The question was at which biaxial strain in the (001) plane the strain normal to the plane of TaNbAs2 (Imm2) comes to 1.0 %, within 0.1 %. We answered it with optB88-vdW calculations in SIESTA. Only the settings -1, -0.5, +0.5 and +1 % can be computed.

We started at +1 % and obtained -1.0 %.

So far the result is too low. It is known that a crystal that is stretched in a plane usually gets thinner across it. The search therefore moves to -0.5 %. There the value is 0.5 %.

A straight line through the last two runs reaches the target at about -1.00 %. The nearest available setting is -1 %, which gave 1.0 %.

This meets the tolerance. In total, the search required three runs.